### Which biaxial strain in the (001) plane gives GaMo3 (Pm-3n) the wanted density

This exercise finds the biaxial strain in the (001) plane giving GaMo3 (Pm-3n) a density of 9.50 g/cm³, within 0.01 g/cm³. All runs are PBE calculations in VASP. The choice of settings is limited to 0, +0.75, +1.5 and +2.25 %.

At +0.75 %, the first calculation yields 9.60 g/cm³. The value so far is too high. Since stretching a crystal usually lowers its density, the next run uses +2.25 %. It gives 9.40 g/cm³.

The linear estimate from the last two runs is about +1.50 %. We use the closest setting, +1.5 %, and get 9.50 g/cm³. This meets the target of 9.50 g/cm³ within the tolerance, and the search stops.